Finding the share of Zr replaced by Sc that gives ZrB2 (P6/mmm) a target volume per atom

For ZrB2 (P6/mmm), we look for the share of Zr replaced by Sc that gives a volume per atom of 9.59 Å³ within 0.02 Å³, using LDA calculations in Quantum ESPRESSO. The setup permits runs at 0, 33.3, 66.7 and 100 %. No intermediate or further settings enter the calculation.

At 33.3 %, the first calculation yields 9.80 Å³. Too high. A single run gives no direction, so we add a run at 66.7 %, which yields 9.70 Å³.

We keep the direction and extend it to 100 %. The result is 9.60 Å³. The value falls within the tolerance. We stop the search.